Worked example: a target mean nearest-neighbour distance among crystals of space group Cm that contain selenium

Exercise: which of 9 crystals of space group Cm that contain selenium has a mean nearest-neighbour distance of 2.585 Å, within 0.010 Å? The mean nearest-neighbour distance is calculated with rev-vdW-DF2 in Quantum ESPRESSO 7.5, one candidate at a time.

The table below lists the mean atomic mass of each candidate, known in advance.

\begin{tabular}{lr}
\hline
candidate & mean atomic mass (u) \\
\hline
ZrHf2Se5S & 97 \\
Ge2Sb4Te7Se & 115 \\
Ge2Sb4Te5Se3 & 108 \\
Ge5Sn3Se8 & 84 \\
Tl3AsSeS2 & 119 \\
Ge7SnSe8 & 79 \\
Mo3TeSe5 & 90 \\
TiPt2SnSe6S2 & 91 \\
ZrHfSe3S & 90 \\
\hline
\end{tabular}

Earlier results for crystals of space group Cm that contain selenium show that a higher mean atomic mass mostly goes with a larger mean nearest-neighbour distance. This guides the choice. First, Ge5Sn3Se8. Its mean nearest-neighbour distance comes out as 2.619 Å. Since the value is too high, Ge7SnSe8 follows, its mean atomic mass being lower at 79 u. It yields 2.590 Å. Its value matches 2.585 Å within the tolerance, so this is the crystal looked for.